# Determination of the strain along [001] under uniaxial stress that gives Ag3Pd (I4/mmm) a specified volume per atom

Calculations with PET-OMat-S in UPET are used to find the strain along [001] under uniaxial stress at which the volume per atom of Ag3Pd (I4/mmm) comes to 17.04 Å³, to within 0.01 Å³. Calculations are available only at -1.5, 0, +1.5 and +3 %.

Initially, a run is made at 0 %. It returns 17.07 Å³. Because stretching a crystal usually gives it more volume, a value that is too high points to −1.5 % as the next setting. This run gives 17.04 Å³. With this result inside the tolerance, the search is complete after two runs.